For Zn4TeSe2S (P3m1), the thickness of a film with (11-20) faces is sought at which the band gap equals 2.0 eV within a tolerance of 0.1 eV. The calculations use PBEsol in the unnamed plane-wave code. At settings other than 4, 6, 8 and 10 Å, no runs could be done.

The calculation at 4 Å serves as a starting point and gives 2.8 eV. Since the search began at an end of the range and the result there is too high, only one side of the range is left to examine. The calculation at 6 Å gives 2.2 eV. The last step went in the right direction but not far enough. The next run is at 8 Å, further along, and gives 2.0 eV. With this value the tolerance is met, and the search is complete.